The strain along [010] under uniaxial stress at which AlCu2Sn3 (Fmm2) reaches a target maximum zone-centre phonon frequency without LO shift

We searched for the strain along [010] under uniaxial stress at which the maximum zone-centre phonon frequency without LO shift of AlCu2Sn3 (Fmm2) equals 194.57 cm⁻¹ to within 2.00 cm⁻¹. All runs used r2SCAN as implemented in the unnamed code. Only the settings -3.6, -2.4, -1.2 and 0 % can be computed.

At 0 %, the first calculation gave 173.50 cm⁻¹.

The search began at an extreme setting. That run gave a value below the target. All remaining candidates therefore lie on one side. The next run, at -2.4 %, gives 190.38 cm⁻¹.

The last step went the right way but not far enough, so the next run was at -3.6 %, further on. It gave 200.63 cm⁻¹.

The search ends without a suitable setting. The neighbouring settings -3.6 % and -2.4 % bracket the target of 194.57 cm⁻¹. Both results lie outside the tolerance. The nearer result is 190.38 cm⁻¹, obtained at -2.4 %. Linear interpolation places the target at about -2.9 %.